For Ni2SeS (P-6m2), we look for the pressure that brings the lattice parameter a to 3.478 Å, to within 0.003 Å, using PET-MAD-S 1.6 calculations in UPET. The available settings are limited to 0, 1.5, 3 and 4.5 GPa.

At 0 GPa, the first result is 3.497 Å. The value so far is too high. Since pressure usually shortens the lattice parameters, the next run uses 1.5 GPa, which gives 3.484 Å.

Since the last step helped but fell short, we continue to 3 GPa. The result is 3.471 Å. No setting hits the target. 1.5 GPa and 3 GPa are neighbouring settings whose results bracket 3.478 Å, but neither is within tolerance. The closer one is 1.5 GPa, at 3.484 Å, and a straight line between the two results crosses 3.478 Å at about 2.2 GPa.